This section determines the biaxial strain in the (001) plane at which NaPd3 (I4/mmm) attains a density of states near the Fermi level of 1.188 states/eV per atom, within 0.007 states/eV per atom, using PBE calculations carried out in CP2K. For the structures themselves, a prior relaxation with PBEsol was used. Calculations are available at 0, +1, +2 and +3 % and at no other settings.

A first calculation is made at 0 % and returns 1.139 states/eV per atom. Since the first run sat at a limit of the range and undershot, the remaining candidates all lie on one side. Of these, +1 % comes next, with a result of 1.191 states/eV per atom.

Here the result agrees with the target of 1.188 states/eV per atom to within the tolerance, and the search closes after two runs. Exactly 1.188 states/eV per atom would, by interpolation, correspond to roughly +0.94 %.